This entry seeks a crystal with a band gap of 0.95 eV, within 0.20 eV, among 8 crystals of space group I-42d. Each candidate is calculated in turn with optB88-vdW, using VASP.

The following table gives, for each candidate, the volume per atom as found in earlier calculations.

```
candidate  volume per atom (Å³)
LiPN2                       9.4
MgSiP2                     21.1
SiO2                       14.6
InCuTe2                    31.1
GaCuSe2                    22.6
AlCuTe2                    28.0
MgCdTe2                    34.9
MgSiAs2                    24.0
```

The choice is guided by earlier results for crystals of space group I-42d, in which a larger volume per atom is mostly accompanied by a smaller band gap. The search begins with InCuTe2, which gives 0.00 eV. The result falls short of the target. The next candidate is therefore AlCuTe2, whose volume per atom is smaller at 28.0 Å³, and it yields 1.02 eV. As the value meets the target of 0.95 eV within the tolerance, the search ends with this crystal.